# Choice of biaxial strain in the (0001) plane for a set minimum direct gap of WMo3Te6Se2 (P3m1)

Which biaxial strain in the (0001) plane gives WMo3Te6Se2 (P3m1) a minimum direct gap of 0.32 eV? The tolerance is 0.02 eV. Runs with r2SCAN+rVV10 in the unnamed code settle this. Only the settings -2.4, -1.2, 0 and +1.2 % are available for runs.

Run one is at 0 %. It gives 0.38 eV.

The result is too high. A second point is needed to find the direction. At +1.2 % the value is 0.28 eV.

The settings 0 % and +1.2 % are neighbours among those available. The target of 0.32 eV lies between their results. Neither result is within the tolerance. The closer of the two is +1.2 %, with 0.28 eV. A straight line between the two results reaches the target at about +0.7 %.